### Dependence of the electron affinity of HfSiO4 (I4_1/amd) on thickness of a film with (110) faces

For HfSiO4 (I4_1/amd), the thickness of a film with (110) faces yielding an electron affinity of 3.139 eV to within 0.030 eV is sought. r2SCAN calculations with the unnamed plane-wave code are used for this purpose. No settings other than 4.7, 7, 9.4 and 11.7 Å were available for the calculations.

An initial run at 7 Å yields 3.311 eV. The result is too high. Since a single run does not indicate which direction to take, a further calculation at 9.4 Å is made, yielding 3.145 eV. With this value, the target of 3.139 eV is reached within the tolerance after two runs, and the search was stopped.